# Which biaxial strain in the (010) plane gives W3MoSe8 (Imm2) the wanted volume per atom

At which biaxial strain in the (010) plane does the volume per atom of W3MoSe8 (Imm2) reach 19.580 Å³, within 0.050 Å³? This is answered with PBE+D3(BJ) calculations in VASP 6.6.1. Calculations can be carried out only at the following settings: -1.6, -0.8, 0, +0.8 and +1.6 %.

Starting at 0 %, the result is 19.837 Å³. At this stage the value is too high. Given that stretching a crystal usually gives it more volume, -1.6 % is the setting to try next, and it gives 19.330 Å³.

Using a straight line through the last two runs, the estimate is about -0.81 %. The nearest setting, -0.8 %, yields 19.583 Å³. This meets the target of 19.580 Å³ within the tolerance, and no further runs are needed after three runs.